For PtSi (Pnma), the pressure giving a volume per atom of 14.19 Å³, to within 0.05 Å³, was sought through a series of calculations with PET-MAD-S 1.6 in UPET 0.3.1. Only the settings 0, 3, 6 and 12 GPa were open to calculation.

Starting at 0 GPa, the calculation returned 15.16 Å³. The result up to this point was too high. Because pressure lowers the volume per atom, the setting was changed to 3 GPa. This gave 14.89 Å³. A straight line through the last two runs reached the target at about 10.8 GPa. The nearest available setting, 12 GPa, gave 14.21 Å³. This lay within the tolerance, and no further settings were tried.